At which pressure does the density of Nb4CN3 (Pmm2) reach 8.29 g/cm³, within 0.01 g/cm³? Calculations with PBE in VASP 6.6.1 answer this. Sampling is restricted to 0, 3, 6, 9 and 12 GPa, with nothing in between.

A first calculation at 0 GPa returns 7.99 g/cm³.

Next is 6 GPa, chosen because pressure raises the density and the value so far is too low. It gives 8.14 g/cm³.

By a linear estimate, the target lies at about 12.0 GPa. Running at the nearest setting, 12 GPa, yields 8.29 g/cm³.

This falls within the tolerance, so the search for 8.29 g/cm³ ends with three runs.